## Tuning the uniaxial stress of Ga2Cd3O6 (R3m) by strain along [11-20] under uniaxial stress

Runs with PBEsol in VASP search for the strain along [11-20] under uniaxial stress that brings the uniaxial stress of Ga2Cd3O6 (R3m) to -0.964 GPa, within 0.200 GPa. Runs are possible only at -3, -1.5, +1.5 and +3 %.

Run one: -1.5 %, giving -0.528 GPa. Current value: too high. It is known that more stretching needs more tensile stress. Accordingly, -3 % comes next and gives -1.287 GPa. With -3 % and -1.5 % adjacent and the target of -0.964 GPa between their results, the search can go no further. Each misses the tolerance. The closer one is -3 %, giving -1.287 GPa. A line through both results meets the target at about -2.4 %.